## Computational screening of films that contain sulfur by electron affinity

Which of 15 films that contain sulfur has an electron affinity of 3.394 eV, within 0.100 eV? We calculate electron affinity for one candidate at a time, at the r2SCAN level with GPAW 26.7.0. The table below lists the band gap of each candidate, known from earlier calculations.

```
candidate	crystal structure	film	band gap (eV)
BaMoS4(001)	I4_1/a	12.2 Å	1.4
Cd3SeS2(010)	Imm2	18.8 Å	1.5
TiSnS4(110)	Imma	5.0 Å	1.2
TlS(101)	I4/mcm	5.1 Å	1.7
MgCdS2(11-20)	R3m	6.1 Å	2.8
Ag2S(010)	Cmcm	6.9 Å	2.1
Zn2BeSeS2(11-20)	P3m1	3.7 Å	3.8
Cd2TeS(11-20)	R3m	6.5 Å	1.9
PbS(11-20)	P6_3mc	6.2 Å	1.4
Pb4TeSe2S(001)	C2/m	21.3 Å	0.9
Cd3Se2S(010)	Cmc2_1	7.4 Å	1.8
KLuS2(11-20)	R-3m	8.0 Å	3.0
KCrS2(11-20)	R-3m	5.4 Å	0.3
SnS2(110)	I-42d	9.7 Å	2.0
CaSO4(001)	Cmcm	10.5 Å	6.3
```

For films that contain sulfur, earlier results show that a larger band gap mostly goes with a smaller electron affinity. This trend guides the choice of the next candidate.

The calculation for TiSnS4(110) comes first and returns 5.091 eV. A larger band gap is needed, and Zn2BeSeS2(11-20) (3.8 eV) is calculated next, returning 2.756 eV. Following a straight line through the last two results points to a band gap of roughly 3.1 eV. The nearest candidate, KLuS2(11-20) with 3.0 eV, gives 1.897 eV. For KLuS2(11-20), the value departs from the target despite the guidance from band gap. Other factors evidently matter, and the search goes on. Next is PbS(11-20), whose band gap of 1.4 eV is smaller. Its result is 3.801 eV. The linear estimate for band gap is about 1.7 eV. Of the remaining candidates, TlS(101) (1.7 eV) is nearest and returns 3.452 eV. This crystal is the one sought, and the search ends after five runs.